A worked search through crystals of space group I-4 for a given formation energy

The task is to find which of 13 crystals of space group I-4 has a formation energy of -0.5778 eV/atom, within 0.0900 eV/atom. For this, the formation energy of one candidate after another is calculated with r2SCAN, using the unnamed code.

From earlier calculations, the volume per atom is already available for every candidate. These values are shown below.

```
candidate   volume per atom (Å³)
SiGe4SnPb2                  28.0
CaCdSn2P4                   27.3
AlCu2BS4                    16.2
ZnCu2SiSe4                  21.1
SrCaTiPtO6                  11.8
MgCdSi2As4                  23.7
AgPbBO4                     13.9
ZrHfNbVO8                   10.8
GaAg2BSe4                   22.0
MgGaInTe4                   34.1
NaInRe2O8                   15.8
Sr2SiGeN4                   13.7
ScBiO4                      26.7
```

From earlier results it is known that, for crystals of space group I-4, the formation energy is mostly higher when the volume per atom is larger. This rule, which is limited to crystals of space group I-4, is followed here.

To begin with, the formation energy of AlCu2BS4 is calculated. It is -0.7169 eV/atom.

The result lies below the target. For this reason ZnCu2SiSe4 is taken next, as its volume per atom is larger (21.1 Å³). A value of -0.4921 eV/atom is obtained.

With this crystal the target is reached, so no further candidates need to be calculated.